Calculations with PBE in SIESTA are used to find the strain along a shortest lattice vector under uniaxial stress at which the band gap of SnS2 (single layer) equals 1.405 eV to within 0.010 eV. The available settings are limited to 0, +1, +2 and +4 %, and no runs are possible in between.

The initial calculation is made at 0 % and returns 1.490 eV. Setting +1 % was chosen next. The first run, at the end of the available range, had given a value above the target, which leaves only settings on one side. The run with +1 % gives 1.432 eV.

Not far enough yet. At +2 %, further along, the value is 1.374 eV. Neither +1 % nor +2 % gives a result within tolerance, although the target of 1.405 eV lies between them and no setting exists in between. The better of the two is +1 %, at 1.432 eV. A linear estimate places the target at approximately +1.5 %.